Which of 13 crystals of space group Pnma has a minimum direct gap of 4.48 eV, within 0.20 eV? To answer this, we calculate the minimum direct gap of one candidate after another with HSE03 in VASP 6.6.1. The structures on which these results rest had been relaxed with PBE beforehand. For all candidates, the mean atomic mass is known in advance. The values are as follows.

\begin{tabular}{lr}
\hline
candidate & mean atomic mass (u) \\
\hline
ZnSO4 & 26.9 \\
YScO3 & 36.4 \\
Bi2Te3 & 160.2 \\
Bi2Se3 & 131.0 \\
CuBiS2 & 84.2 \\
Ba2Sn & 131.1 \\
TiO2 & 26.6 \\
LuScO3 & 53.6 \\
ZnSeO4 & 34.7 \\
LuInO3 & 67.6 \\
ZnTeO4 & 42.8 \\
Bi2S3 & 102.8 \\
ScAlO3 & 24.0 \\
\hline
\end{tabular}

Since earlier results for crystals of space group Pnma show that a higher mean atomic mass mostly accompanies a smaller minimum direct gap, we let the mean atomic mass guide the choice.

1. The first candidate is Bi2S3. Its minimum direct gap comes out as 1.83 eV.
2. Too low a value calls for a lower mean atomic mass. The next candidate is ZnTeO4, at 42.8 u, and it yields 2.48 eV.
3. Since the value is too low, the next candidate should have a lower mean atomic mass. We choose ScAlO3 (24.0 u), which gives 4.63 eV.

This meets the requirement, and the search is complete after three runs.